**The strain along [0001] under uniaxial stress that gives MoC (WC type) a chosen uniaxial stress**

At what strain along [0001] under uniaxial stress does the uniaxial stress of MoC (WC type) come to −4.12 GPa, within a tolerance of 0.80 GPa? Calculations with PBE in VASP are used to find out. Calculations for this entry are available only at -1, -0.5, +0.5 and +1 %.

At +0.5 %, the starting point, the calculation yields 3.95 GPa. So far the result is too high. It is known that more stretching needs more tensile stress, so −1 % is the natural next step, and it gives −8.03 GPa. By a linear estimate from the last two runs, the target should lie near −0.51 %. Using the closest available setting, −0.5 %, gives −3.99 GPa. This meets the target: at −0.5 % the value is −3.99 GPa, found after three runs.